This section describes how I searched for the pressure at which the lattice parameter a of Cd2HgSeS2 (P3m1) equals 4.179 Å within 0.002 Å, with calculations at the AM05 level in Quantum ESPRESSO. Only 0, 0.5, 1, 1.5 and 2 GPa can be used as settings.

At 2 GPa, the first calculation yields 4.156 Å. The value so far is too low. Since pressure usually shortens the lattice parameters, I moved to 1.5 GPa, which gave 4.167 Å. A linear estimate from the last two points gives about 0.95 GPa, so I chose the nearest available setting, 1 GPa. This yields 4.178 Å. This is within the tolerance of the target, so I stopped the search here.